## Selecting from crystals that contain sulfur by their Fermi velocity

We look for a Fermi velocity of 5.062 ×10⁵ m/s, to within 0.100 ×10⁵ m/s, among 11 crystals that contain sulfur, calculating the candidates one by one with LDA in GPAW 26.7.0. The geometries were not relaxed in this step, but earlier with PBEsol. For every candidate we already know the mean atomic mass, given in the following table.

| candidate | mean atomic mass (u) |
|---|---|
| CoNiS2 (P-3m1) | 45 |
| VAgS2 (R3m) | 56 |
| PbS (P4_2/mmc) | 120 |
| FeCoS2 (R-3m) | 45 |
| MnHgSeS (P3m1) | 92 |
| SnS (P4_2/mmc) | 75 |
| HgPbSeS (Pmm2) | 130 |
| HgPbTeS (R3m) | 142 |
| CrS (NiAs type) | 42 |
| BeCuS2 (P-4m2) | 34 |
| Cd2SeS (R-3m) | 84 |

For crystals that contain sulfur, earlier results suggest that the Fermi velocity is mostly higher where the mean atomic mass is higher. We let this guide the search. CoNiS2 goes first, with a Fermi velocity of 3.134 ×10⁵ m/s. That is too low, so next comes a crystal with a higher mean atomic mass: MnHgSeS, whose mean atomic mass is 92 u. It gives 1.947 ×10⁵ m/s. The result for MnHgSeS moved away from the target, against the rule of thumb, so the mean atomic mass is not all that counts. We carry on with the search. To bring the result up, we choose HgPbTeS, whose mean atomic mass is higher at 142 u. The calculation gives 4.981 ×10⁵ m/s. So this is the crystal in question, and no further candidates need to be checked.